The question was which of 16 crystals that contain copper would reach a formation energy of −1.602 eV/atom, to within 0.100 eV/atom. To answer it, the formation energy was calculated for one candidate after another with PBEsol, using Quantum ESPRESSO. The following table gives the mean nearest-neighbour distance of the candidates, which had been calculated earlier.

```
candidate,mean nearest-neighbour distance (Å)
Al4CuRh (P4/mmm),2.518
CuPtIr (half-Heusler),2.451
KVCuN2 (P-4m2),2.130
Al4Cu5Ir (C2/m),2.424
La2VCuO6 (P4/mmm),2.041
HfCu2HgS4 (I-42m),2.333
CuRu3 (Cu3Au type),2.640
AlCuO2 (P3m1),1.825
Cu2PdSn (P2_1/m),2.601
Mn3Cu3Sb2P (P3m1),2.463
NaCu3O2 (R-3m),1.877
CuPd2Sn (P-6m2),2.598
BaSrLa2Cu2B2O10 (P4),1.839
Al4CuAu (Cccm),2.585
Ti2CuAu (P4mm),2.658
CoCu3 (Pmm2),2.445
```

Among crystals that contain copper, a larger mean nearest-neighbour distance had mostly come with a higher formation energy in earlier results, so this trend was followed when picking candidates.

The first calculation was for CoCu3, and the result was 0.142 eV/atom. This was too high, so a crystal with a smaller mean nearest-neighbour distance was chosen next: NaCu3O2, whose mean nearest-neighbour distance was 1.877 Å. It gave −0.623 eV/atom. To bring the value down, a candidate with a smaller mean nearest-neighbour distance was needed. The choice was AlCuO2, at 1.825 Å, and its result was −1.647 eV/atom. Since this was close enough to −1.602 eV/atom, this crystal was the one looked for and the search ended after three runs.